Target: volume per atom of Al6CuIr (P-6m2) at 15.709 Å³ ± 0.040 Å³. Variable: pressure. Method RPBE, program VASP 6.6.1. Runs are available only at 0, 1.5, 3 and 6 GPa.

Initial setting 0 GPa, result 15.903 Å³. The result is too high, and pressure lowers the volume per atom. That points to 3 GPa, which was run next and gives 15.502 Å³. From a linear fit to the last two runs, target near 1.5 GPa. Closest setting 1.5 GPa gives 15.696 Å³. That meets the tolerance. No further runs needed.

Table of runs, in the sequence in which they were carried out:

```
pressure (GPa)	volume per atom (Å³)
0	15.903
3	15.502
1.5	15.696
```